The aim is to find which of 15 films with (010) faces has an ionisation energy of 6.183 eV, within 0.070 eV. The ionisation energy is calculated for one candidate at a time with SCAN in VASP. The crystal structures had been relaxed with r2SCAN before these calculations.

Earlier calculations provide the band gap of each candidate, as listed below.

```
candidate        crystal structure              film  band gap (eV)
Sr3As4(010)                   Fdd2            13.3 Å          0.848
Al3InN4(010)                    Cm             8.0 Å          1.904
Ge2SnN4(010)                P2_1/m             6.4 Å          0.861
Al6SbAs3P2(010)                 Cm            12.1 Å          1.701
CaCd2C3N6(010)                C2/m            16.0 Å          2.814
Ag4TeSe(010)                    Pc             8.7 Å          0.729
SiGe(010)                     Ama2  11.1 Å, H-capped          1.304
MgCd2S3(010)                  Imm2            18.4 Å          2.330
Al2Se3(010)                     Cc            10.0 Å          2.253
Cd3SeS2(010)                  Imm2            12.6 Å          1.613
InAgS2(010)                 Pna2_1            12.3 Å          1.398
InAlN2(010)                     Cm             8.3 Å          1.339
MgZnO2(010)                 Pmc2_1            16.8 Å          2.073
V2CdO6(010)                   C2/m             3.6 Å          2.874
In3SbAsP(010)                   Cm             6.5 Å          0.611
```

The choice was guided by earlier results for films with (010) faces, among which those with a larger band gap mostly also have a higher ionisation energy.

The first candidate is Ag4TeSe(010), and its ionisation energy comes out as 4.996 eV.

The value lies below the target. The next candidate, Al6SbAs3P2(010), has a larger band gap of 1.701 eV and gives 5.466 eV.

Since the value is too low, the next candidate is Al2Se3(010), with a larger band gap of 2.253 eV. Its result is 6.201 eV.

This crystal meets the target within the tolerance, which ended the search after three runs.